## The refractive index across crystals of three elements and the choice of a candidate

The aim of this numerical experiment is to find, among 10 crystals of three elements, one whose refractive index is 3.630 within 0.040. The refractive index is calculated with PBEsol+D3(BJ) in the unnamed plane-wave code, one candidate at a time. Values of the band gap from earlier calculations are available for all candidates and are listed below.

| candidate | structure | band gap (eV) |
|---|---|---|
| AlAuS2 | P6_3/mmc | 1.3 |
| AlCuS2 | P6_3/mmc | 1.2 |
| Mg2SnO4 | spinel | 2.1 |
| Mg2SiO4 | spinel | 5.1 |
| Mg2TiO4 | spinel | 4.6 |
| AlAgS2 | I-42d | 1.9 |
| WMoS4 | P-6m2 | 0.6 |
| KNbO3 | P4mm | 1.6 |
| AlAgO2 | P6_3/mmc | 1.6 |
| Mg2ZnO3 | P-3m1 | 3.2 |

For crystals of three elements, earlier results indicate that a larger band gap mostly comes with a lower refractive index, so the next candidate is picked accordingly.

As the first candidate we take AlAuS2. Its refractive index comes out at 2.908. To raise the value toward the target, a crystal with a smaller band gap is chosen next: WMoS4, at 0.6 eV, which gives 3.604. This lies within the tolerance around the target of 3.630, so this crystal is the one sought, found after two runs.